**Selecting from crystals of two elements by minimum direct gap**

Using GLLB-SC in GPAW, we calculate the minimum direct gap of 12 crystals of two elements one after the other until one reaches 2.288 eV within 0.400 eV. A relaxation with PBEsol precedes these calculations and fixes the crystal structures. Each candidate comes with a known mean atomic mass, listed here.

```
candidate     structure  mean atomic mass (u)
ZnF2             rutile                    34
SiO2               Ima2                    20
MgF2           fluorite                    21
BaF2           fluorite                    58
Li3Sb             Fm-3m                    36
WO3           ReO3 type                    58
ZnSe        zinc blende                    72
SiGe               Imm2                    50
MgCl2            rutile                    32
BiS2               C2/m                    91
GeC            wurtzite                    42
Na2Se      antifluorite                    42
```

The choice of the next candidate follows a trend seen in earlier results for crystals of two elements: a higher mean atomic mass mostly comes with a smaller minimum direct gap. For MgF2, our first candidate, the calculation yields 12.166 eV. Since the result exceeds the target, the next candidate has a higher mean atomic mass. We take BaF2 (58 u) and find 12.814 eV. Against the rule of thumb, the result for BaF2 moves away from the target. The mean atomic mass is thus only part of the picture, and we go on. Since the result exceeds the target, the next candidate has a higher mean atomic mass. We take BiS2 (91 u) and find 2.203 eV. Here the result agrees with the target of 2.288 eV, which identifies this crystal as the one sought.